The task was to find the strain along [110] under uniaxial stress at which the density of LaGa3Cu (I4mm) reached 7.170 g/cm³, within 0.005 g/cm³. This was answered with calculations using r2SCAN in VASP 6.6.1. Only the settings -1, 0, +1 and +2 % were accessible to the calculations.

The search began with a run at +2 % and a result of 7.098 g/cm³.

The result was too low, and it is known that stretching a crystal usually lowers its density. The search therefore moved to +1 %, which gave 7.134 g/cm³.

A straight line through the last two runs reached the target at about 0.0 %. The nearest available setting was 0 %, which gave 7.170 g/cm³.

This was close enough to the target, and we stopped the search at that point.